**Thickness of a film with (100) faces as a handle on the mean nearest-neighbour distance of WP2 (C2/m)**

I looked for the thickness of a film with (100) faces that brings the mean nearest-neighbour distance of WP2 (C2/m) to 2.405 Å, within 0.001 Å, using PBEsol in GPAW. We can only run at 3.7, 7.4, 11.1 and 14.8 Å, which means the closest match among those is the best we can report.

The first run, at 7.4 Å, gives 2.415 Å. That's too high, and from one run there's no telling which way to go, so the second run is at 3.7 Å. It gives 2.422 Å. Wrong direction. Going to the other side, at 14.8 Å, gives 2.399 Å. The results at 7.4 Å and 14.8 Å bracket the target. Running at 11.1 Å, between the two, gives 2.405 Å. This one is inside the tolerance, which ends the search.